Among 8 crystals of space group R-3 that contain oxygen, I searched for one with a band gap of 5.203 eV, within 0.100 eV. The calculations used r2SCANh in the unnamed code, one candidate per run. Before these calculations, the structures were relaxed with PBE.

The candidates and their known mean atomic mass:

\begin{tabular}{lr}
\hline
candidate & mean atomic mass (u) \\
\hline
La2GaFeO6 & 50 \\
MgSnO3 & 38 \\
Li2TaNbO6 & 38 \\
MgSiO3 & 20 \\
MgGeO3 & 29 \\
ZnSnO3 & 46 \\
La2FeBiO6 & 64 \\
La2ScFeO6 & 47 \\
\hline
\end{tabular}

Earlier results for crystals of space group R-3 that contain oxygen show that those with a higher mean atomic mass mostly have a smaller band gap. I used that to choose among the candidates.

The first candidate is MgSiO3. Its band gap comes out as 7.583 eV.

The result is above the target. I moved to a crystal with a higher mean atomic mass, MgSnO3 with 38 u. It comes out at 4.030 eV.

A straight line through the last two points suggests a mean atomic mass of about 32 u. So I took MgGeO3, at 29 u, the closest remaining match. That gives 5.266 eV.

That matches the target of 5.203 eV. The search ends with this crystal, after three runs.